Finding a crystal with a given longitudinal speed of sound among crystals that contain aluminium

Among 12 crystals that contain aluminium, the one with a longitudinal speed of sound of 7.728 km/s is to be found, to within 0.100 km/s. The candidates are calculated one at a time in the unnamed code with r2SCAN. Earlier calculations have provided the mean nearest-neighbour distance of all candidates. They are collected in the following table.

| candidate | structure | mean nearest-neighbour distance (Å) |
|---|---|---|
| ScAl2InN4 | P3m1 | 1.96 |
| Nb3Al2WC2 | P3m1 | 2.33 |
| Sc2AlInN4 | Pmmm | 2.16 |
| Al2GaN3 | P3m1 | 1.90 |
| Al3Ga3SbAs5 | P3m1 | 2.47 |
| LaAlGe | I4_1md | 2.74 |
| Al3Ag | I4/mmm | 2.86 |
| Al6Co2RhRu3 | Cmmm | 2.52 |
| ZrAlC2 | R-3m | 2.24 |
| AlFeAu2O4 | R-3m | 2.00 |
| Al2RhOs | Heusler | 2.59 |
| NbAl2Ir | P4/mmm | 2.77 |

In earlier results for crystals that contain aluminium, crystals with a larger mean nearest-neighbour distance mostly showed a lower longitudinal speed of sound. Candidates are therefore picked with this trend in mind.

To begin with, the longitudinal speed of sound of NbAl2Ir is calculated. It is 5.661 km/s. The value is too low. The next candidate is therefore Nb3Al2WC2, whose mean nearest-neighbour distance of 2.33 Å is smaller, and 6.761 km/s is found for it. From the last two results, a straight line suggests a mean nearest-neighbour distance of about 1.94 Å. The candidate closest to this is ScAl2InN4, with 1.96 Å, and a value of 7.681 km/s is found. Since the result is close enough to the target, 7.728 km/s, this crystal is taken as the answer.